Setting the volume per atom of GaIn3Se4 (Cm) by adjusting the strain along [010] under uniaxial stress

We want the strain along [010] under uniaxial stress at which GaIn3Se4 (Cm) has a volume per atom of 28.231 Å³, give or take 0.020 Å³, and find it with PBE+D3(BJ) in the unnamed plane-wave code. The runs are restricted to 0, +1.2, +2.4 and +3.6 %. No other settings can be used.

Starting at 0 %, the result is 28.083 Å³. The value so far is too low. Since stretching a crystal usually gives it more volume, the next run moves to +2.4 %, which gives 28.371 Å³. On a straight line through the two most recent points, the target would be met at about +1.2 %. The closest available setting, +1.2 %, gives 28.234 Å³. The result lies within the tolerance, which ends the search after three runs.